**Using biaxial strain in the (100) plane to adjust the volume per atom of Mn6GaAuC2 (P4/mmm)**

Calculations with SevenNet-l3i5 in SevenNet are used to answer one question: at which biaxial strain in the (100) plane does Mn6GaAuC2 (P4/mmm) reach a volume per atom of 11.93 Å³, within 0.01 Å³? The choice is restricted. Runs are possible at -0.5, 0, +0.5 and +1 %, and not at values in between.

A first calculation at -0.5 % gives 11.91 Å³.

Here the result is too low. Since stretching a crystal usually gives it more volume, we can tell where to look rather than guess. The next run uses 0 %, and it yields 11.97 Å³.

No setting gives a result within the tolerance. The target, 11.93 Å³, lies between the results for the neighbours -0.5 % and 0 %. The closer of these is -0.5 %, at 11.91 Å³. If we interpolate linearly, the target would be reached at about -0.33 %.